The exercise asked which of 12 crystals of three elements had a maximum zone-centre phonon frequency without LO shift of 439.22 cm⁻¹, within 20.00 cm⁻¹. The maximum zone-centre phonon frequency without LO shift was calculated with PBEsol in the unnamed plane-wave code, one candidate at a time.

From earlier calculations, the volume per atom was available for all candidates, as shown here.

| candidate | structure | volume per atom (Å³) |
|---|---|---|
| LiNbO3 | R3c | 10.5 |
| TaSi4C5 | P3m1 | 11.1 |
| LiNbSe3 | R3c | 21.5 |
| ScAlO3 | R-3c | 9.4 |
| Li2HfF6 | P-31m | 11.0 |
| LiNbS3 | R3c | 18.7 |
| Al3RhIr2 | P4/mmm | 13.3 |
| AlCuPt2 | I4/mmm | 13.6 |
| CaSO4 | Cmcm | 12.6 |
| LaWO4 | Cmmm | 14.2 |
| LiAlO2 | P4_12_12 | 10.5 |
| ZrHf3O8 | Amm2 | 11.0 |

Among crystals of three elements, earlier results showed that the maximum zone-centre phonon frequency without LO shift was mostly lower where the volume per atom was larger. The search followed this trend. A first run was made for LaWO4, giving 783.71 cm⁻¹. Being too high, the result led to the choice of LiNbS3, a crystal with a larger volume per atom of 18.7 Å³, which yielded 445.85 cm⁻¹. The value was close enough to 439.22 cm⁻¹, and the search stopped with this crystal.